**Searching crystals that contain oxygen for a given density**

Here the aim is to find, among 13 crystals that contain oxygen, one with a density of 6.7 g/cm³, within 0.2 g/cm³. The calculations use SevenNet-l3i5+D3(BJ) in SevenNet and cover one candidate at a time.

The mean atomic mass is already known for all candidates. It is given in the table below.

| candidate | mean atomic mass (u) |
|---|---|
| Zr3HfO8 (I-42m) | 48 |
| SnSiO4 (P2) | 35 |
| GaPO4 (I-4) | 27 |
| Sn3CO8 (R3m) | 41 |
| SiO2 (P3_121) | 20 |
| Gd2TeO2 (I4/mmm) | 95 |
| La2ScAlO6 (P4/mmm) | 45 |
| Ta3NbO10 (Pm) | 57 |
| Si3SnO8 (Pmmm) | 28 |
| ScZrTiTaO8 (I-4) | 41 |
| ZnI2O6 (P3) | 46 |
| SiGeO4 (P1) | 27 |
| ZrSnPb2O6 (Pmm2) | 72 |

Earlier results for crystals that contain oxygen show that those with a higher mean atomic mass mostly have a higher density. This guides the choice.

The first candidate is ZnI2O6. Its density comes out as 5.3 g/cm³.

The value is too low. So the search moves to a higher mean atomic mass. The next candidate is Ta3NbO10 (57 u), which gives 6.7 g/cm³.

That matches the target. No further crystal needs to be checked.